### Screening the effective electron mass of crystals that contain gallium

To find a crystal with an effective electron mass of 0.40 mₑ within 0.01 mₑ among 9 crystals that contain gallium, candidates are calculated one after another with PBEsol in GPAW 26.7.0. The calculations rest on structures relaxed earlier with PBE. For each candidate, the band gap is known from earlier calculations and appears in the following table.

| candidate | band gap (eV) |
|---|---|
| Sc2AlGaO6 (Cm) | 2.724 |
| Al5GaAs6 (P3m1) | 1.131 |
| GaCuS2 (I-42d) | 0.548 |
| Al5GaN6 (P31m) | 3.575 |
| Al2GaBN4 (Fmm2) | 2.745 |
| ScGa2InO6 (R3) | 2.498 |
| GaAlSb2 (Pmc2_1) | 0.344 |
| Ga4AsP3 (Cm) | 1.132 |
| GaInO3 (R32) | 1.302 |

Within crystals that contain gallium, those with a larger band gap have mostly shown a larger effective electron mass in earlier results, and the selection follows this rule.

Calculation starts with GaAlSb2, whose effective electron mass comes out at 0.03 mₑ. The next candidate, Al2GaBN4, has a larger band gap of 2.745 eV, chosen because the last result was too low. Its result is 0.40 mₑ. This is the crystal that matches 0.40 mₑ, found after two runs.